At what strain along the line at right angles to a shortest lattice vector under uniaxial stress does the ionisation energy of ZrHfO4 (single layer) come to 7.90 eV, within 0.01 eV? Calculations with PBEsol in VASP 6.6.1 answer this. The available settings are limited to -1, 0, +1 and +2 %.

We start at +2 % and get 7.81 eV.
The first run already used a setting at one end of the range, and its result came out too low. That leaves only the settings on one side, so the next run uses 0 %, which gives 7.90 eV.
This lies within the tolerance around the target of 7.90 eV, and the search stops after two runs.